### Search over pressure for the target Fermi velocity of InPd (CsCl type)

For InPd (CsCl type), the pressure is varied until the Fermi velocity equals 11.62 ×10⁵ m/s within 0.03 ×10⁵ m/s. Each run is an r2SCAN calculation in GPAW 26.7.0. Calculations can be carried out for 0, 3, 6 and 9 GPa only, and at no other setting.

A first calculation at 3 GPa returns 11.30 ×10⁵ m/s. The result is below the target. A second run at 6 GPa is needed to see which way to go, and it gives 11.48 ×10⁵ m/s. A straight line through the last two runs reaches the target at about 8.3 GPa. The nearest available setting is 9 GPa, which gives 11.62 ×10⁵ m/s. This satisfies the tolerance, so no further runs are needed. Total: three runs.

The following table records each run described above, in the order performed.

\begin{tabular}{lr}
\hline
pressure (GPa) & mean Fermi velocity (×10⁵ m/s) \\
\hline
3 & 11.30 \\
6 & 11.48 \\
9 & 11.62 \\
\hline
\end{tabular}